### Finding the biaxial strain in the (110) plane at which V3Pt (Pm-3n) reaches a given volume per atom

The question is at which biaxial strain in the (110) plane the volume per atom of V3Pt (Pm-3n) reaches 14.40 Å³, within 0.04 Å³. I answered it with PBE calculations in VASP. Runs are possible only at -1.5, 0, +1.5 and +3 %.

The first setting is 0 %. The result is 13.92 Å³.

The value so far is too low. Since stretching a crystal usually gives it more volume, the next run was +3 %, which gave 14.40 Å³. The result is within the tolerance. The search is finished after two runs.